**Volume per atom of Sc3InN4 (R-3m) as a function of strain along [0001] under uniaxial stress**

Target: a volume per atom of 11.688 Å³ (within 0.010 Å³) for Sc3InN4 (R-3m). The strain along [0001] under uniaxial stress is varied and each setting is calculated with PBEsol in VASP. Calculations are available only at 0, +0.8, +1.6 and +2.4 %.

First run: +0.8 %, giving 11.596 Å³. The value so far is too low. Since stretching a crystal usually gives it more volume, the next run uses +1.6 %, which gives 11.655 Å³. A straight line through the last two runs reaches the target at about +2.05 %. The nearest available setting, +2.4 %, gives 11.714 Å³. The target of 11.688 Å³ lies between the results for +1.6 % and +2.4 %, which are neighbouring settings, but neither result is within the tolerance. The closest is +2.4 %, with 11.714 Å³. A straight line between the two results reaches the target at about +2.05 %.

In the following table, the runs are listed in the order in which they were carried out.

| strain (%) | volume per atom (Å³) |
|---|---|
| 0.8 | 11.596 |
| 1.6 | 11.655 |
| 2.4 | 11.714 |